The task is to find the biaxial strain in its plane at which the mean nearest-neighbour distance of NbMoS4 (single layer) reaches 2.4364 Å, within 0.0010 Å. Calculations with PBEsol in VASP answer it. Settings are fixed in advance. They are 0, +1, +2 and +4 %, and runs are possible at these only.

The search starts at 0 %. The result is 2.4092 Å. The value so far is too low. It is known that stretching a crystal usually moves its atoms apart. The next setting is therefore +2 %. It gives 2.4219 Å.

The last two runs define a straight line. It meets the target near +4.3 %. The run is made at +4 %, the nearest setting, and gives 2.4360 Å. This lies within the tolerance. The search took three runs.